# Which of the crystals that contain magnesium has the wanted formation energy

Which of 9 crystals that contain magnesium has a formation energy of -2.02 eV/atom, within 0.08 eV/atom? We calculate the formation energy one candidate at a time with PBEsol in VASP. The table lists the mean nearest-neighbour distance of each candidate from earlier calculations.

\begin{tabular}{lrr}
\hline
candidate & structure & mean nearest-neighbour distance (Å) \\
\hline
MgGeO3 & Cm & 1.83 \\
MgMoO3 & Cmcm & 2.04 \\
Mg6ScAl2GaO12 & Pm & 1.95 \\
MgZn2CdO4 & Cm & 1.99 \\
MgZnCd4Te4Se2 & P3m1 & 2.68 \\
Mg6SeS5 & P-62m & 2.58 \\
MgGe2O5 & P-1 & 1.82 \\
MgTiInC & P-6m2 & 2.37 \\
MgZn2Hg & Heusler & 2.84 \\
\hline
\end{tabular}

In crystals that contain magnesium, a higher formation energy mostly goes with a larger mean nearest-neighbour distance, according to earlier results. This guides the search.

First candidate: MgZn2CdO4, with -1.65 eV/atom. This is too high, so we pick a crystal with a smaller mean nearest-neighbour distance: MgGe2O5, at 1.82 Å. It gives -2.05 eV/atom. That is the crystal we were after. The search ends.